Locating a required density among crystals that contain magnesium

Among 12 crystals that contain magnesium, a crystal with a density of 4.239 g/cm³, within 0.100 g/cm³, is sought. Candidates are calculated one after another with BEEF-vdW, using VASP. For all candidates, the mean atomic mass is available beforehand, as listed below.

```
candidate            mean atomic mass (u)
Mg7Zn (P-6m2)                       29.44
MgO (rock salt)                     20.15
MgCdSi2P4 (I-4)                     39.60
MgSnPbTe3 (P3m1)                   122.17
Mg2AlAgSe4 (I-42m)                  62.42
MgZn7Si4 (P-43m)                    49.53
Mg2NbAlO6 (Fm-3m)                   26.45
MgCdPb2P4 (I-4)                     84.38
MgZnTeSe (Cc)                       74.06
Mg2Sc2Te2S3 (P-3m1)                 54.43
Mg2C3 (Pnnm)                        16.93
MgBePb2As4 (I-4)                    93.43
```

In earlier results for crystals that contain magnesium, the densities and mean atomic masses mostly rise together: a higher mean atomic mass goes with a higher density. The search draws on this.

The search starts with MgCdPb2P4, for which the calculation gives 5.027 g/cm³. To bring the result down, a candidate with a lower mean atomic mass is needed. The next calculation is for Mg2AlAgSe4, with a mean atomic mass of 62.42 u, and gives 3.911 g/cm³. A linear estimate through the last two points indicates a mean atomic mass of about 68.87 u for the target. The remaining candidate nearest to this is MgZnTeSe, at 74.06 u, which gives 4.260 g/cm³. After three runs, MgZnTeSe is found to meet the target, with 4.260 g/cm³.